The aim is to establish the pressure for which the change in volume per atom of PtSn2Se6 (P-3m1) lies within 0.300 % of -3.402 %. To this end, runs at several settings were made with PBE+D3(BJ) in GPAW. Calculations can be performed only at the following settings: 1.5, 3, 4.5 and 6 GPa.

The first run, at 4.5 GPa, gives -8.235 %. The result lies below the target. To establish which way to move, a second run is made at 1.5 GPa, yielding -3.551 %. The deviation from the target is within the tolerance, and the search ends here.